# Determination of the biaxial strain in the (0001) plane at which W4Se5S3 (P3m1) attains a given mean nearest-neighbour distance

At what biaxial strain in the (0001) plane does the mean nearest-neighbour distance of W4Se5S3 (P3m1) come to 2.4692 Å? A result within 0.0010 Å is accepted, and each run is made with r2SCAN+D3(BJ) in VASP. It is assumed that runs are possible at -2, -1, 0, +1 and +2 % and at no other settings.

The first run, at 0 %, gives 2.4793 Å. The next setting is fixed by the observation that stretching a crystal usually moves its atoms apart. As the present value is too high, the run is made at -1 %. It gives 2.4729 Å. A straight-line estimate from the last two runs gives approximately -1.6 %. The nearest possible setting, -2 %, is taken, and a value of 2.4668 Å results. Between -2 % and -1 %, which are neighbours among the available settings, the result passes through 2.4692 Å. Neither value is within the tolerance, however. The setting -2 % comes closest, giving 2.4668 Å. If a straight line is drawn between the two results, the target is met at about -1.6 %.